### Adjustment of the lattice parameter c of ZrHf2MoN4 (P4mm) by pressure

The question addressed here is what pressure gives ZrHf2MoN4 (P4mm) a lattice parameter c of 9.007 Å, within 0.004 Å. It is answered by a sequence of MACE-MPA-0 calculations in MACE 0.3.16. Calculations are available only at the following settings: 0, 2, 4 and 6 GPa.

The initial setting is 0 GPa, and the corresponding result is 9.060 Å.

So far the result is too high. It is known that pressure usually shortens the lattice parameters. The search therefore moves to 2 GPa, which yields 9.037 Å.

A straight line through the last two runs reaches the target at about 4.6 GPa. The nearest available setting is 4 GPa, which gives 9.016 Å.

The last step moved the value in the right direction but not far enough, so the next run is made further on, at 6 GPa. It gives 8.996 Å.

The search ends without a setting that satisfies the tolerance. The results for 4 GPa and 6 GPa, which are adjacent among the available settings, bracket the target of 9.007 Å, yet both fall outside the tolerance. The nearest result is 9.016 Å, at 4 GPa. A straight line between the two points meets the target at approximately 4.9 GPa.

Each of the preceding runs appears below, listed in the order of calculation.

| pressure (GPa) | c (Å) |
|---|---|
| 0 | 9.060 |
| 2 | 9.037 |
| 4 | 9.016 |
| 6 | 8.996 |